Pressure as a route to a target minimum direct gap in GaAl3N4 (Pm-3m)

Calculations with PBEsol in Quantum ESPRESSO 7.5 serve to find the pressure that brings the minimum direct gap of GaAl3N4 (Pm-3m) to 2.065 eV, to within 0.020 eV. Calculations are available only at 0, 4, 8 and 16 GPa, so the answer must be chosen from these settings.

Starting at 8 GPa gives 2.198 eV. The value is too high so far, and the direction of change is not yet known, so 4 GPa is tried next. The result is 2.078 eV. This meets the target of 2.065 eV within the tolerance, and no further runs are needed.